## Which of the crystals that contain nitrogen has the wanted formation energy

The task is to find a crystal with a formation energy of −1.2947 eV/atom, within 0.0400 eV/atom, among 9 crystals that contain nitrogen. Each candidate is calculated separately with PBE in ABINIT.

For each candidate, the volume per atom is already known from previous calculations. The table below shows these values.

| candidate | structure | volume per atom (Å³) |
|---|---|---|
| NbN | WC type | 10.958 |
| Al3PN2 | I-4m2 | 13.419 |
| Al3BP2N2 | Pm | 13.309 |
| AlGaSbN | Pmm2 | 18.948 |
| Ti2CrN3 | P-3m1 | 9.341 |
| Al4AsN3 | P-43m | 13.316 |
| In3BN4 | P3m1 | 13.666 |
| SrSnN2 | P4/nmm | 17.086 |
| AlGaAsN | Pmm2 | 16.579 |

In earlier results for crystals that contain nitrogen, the volume per atom and the formation energy mostly rise together, so a larger volume per atom points to a higher formation energy. This rule informs the choice.

1. A first calculation for AlGaAsN gives a formation energy of −0.3340 eV/atom.
2. The result exceeds the target. We therefore turn to NbN, whose volume per atom of 10.958 Å³ is smaller. Its value is −1.1629 eV/atom.
3. A straight line through the last two results puts the target at a volume per atom of about 10.064 Å³. Among the remaining candidates, Ti2CrN3 comes nearest with 9.341 Å³, and it gives −1.3226 eV/atom.

This value is close enough to the target of −1.2947 eV/atom. The search among the crystals ends here.